Target effective hole mass for LiZnP (half-Heusler): search over share of P replaced by Sb

At which share of P replaced by Sb does the effective hole mass of LiZnP (half-Heusler) come to 0.160 mₑ, within 0.005 mₑ? Calculations with PBEsol in VASP are used to answer this. Runs can be performed at 0, 25, 75 and 100 %, and at no other setting.

Run 1 is made at 0 % and gives 0.218 mₑ. The first run used the extreme setting at one end of the available range, and its value was already too high. Only settings on one side of it could therefore bring the value down, and the next run used 75 %, which gave 0.111 mₑ. The linear estimate from the last two runs is about 41 %. The run is made at 25 %, the nearest available setting, and gives 0.163 mₑ. This meets the target within the tolerance. In total, three runs were needed.